At which share of Ga replaced by Al does the density of Ga5InAs6 (P3m1) reach 4.3 g/cm³, within 0.1 g/cm³? Calculations with PBEsol in VASP answer this. The choice of setting is limited to 0, 20, 60, 80 and 100 %.

We begin at 60 % and get 4.6 g/cm³.

The value is above the target. The direction is not yet known. A second run at 80 % gives 4.3 g/cm³.

This is within the tolerance. The search ends.